For SiGe2Sn (Pm), we vary the biaxial strain in the (100) plane until the mean nearest-neighbour distance matches 2.500 Å to within 0.001 Å, calculated with SevenNet-0 in SevenNet. Calculations are available only at -1.5, -0.75, 0, +0.75 and +1.5 %.

The first run, at 0 %, gives 2.493 Å. +0.75 % is chosen next because the value is too low and stretching a crystal usually moves its atoms apart. This run gives 2.498 Å.

The last step went in the right direction but not far enough, so +1.5 % is next. It gives 2.503 Å. The target of 2.500 Å is bracketed by the neighbouring settings +0.75 % and +1.5 %, and no setting lies in between. Of the two, +0.75 % comes closer with 2.498 Å, still outside the tolerance. Linear interpolation suggests about +1.05 %.

For reference, each run is listed below in order of execution.

| strain (%) | mean nearest-neighbour distance (Å) |
|---|---|
| 0 | 2.493 |
| 0.75 | 2.498 |
| 1.5 | 2.503 |